Finding the strain along [001] under uniaxial stress at which K2SnCl6 (P4/mnc) reaches the wanted uniaxial stress

The question is at which strain along [001] under uniaxial stress the uniaxial stress of K2SnCl6 (P4/mnc) reaches 0.39 GPa, within 0.04 GPa. I answer it with PET-MAD-S 1.6 calculations in UPET. Keep in mind that the setup allows -3, -1.5, +1.5 and +3 % and nothing else.

At −3 %, the first run comes out at −0.36 GPa. At this point the result is too low, and more stretching needs more tensile stress. That points to −1.5 %, and the run there gives −0.19 GPa. Going by a straight line through the last two points, the target lies at about +3.6 %. So I take +3 %, the nearest setting, which gives 0.38 GPa. That is within the tolerance, and the search stops here.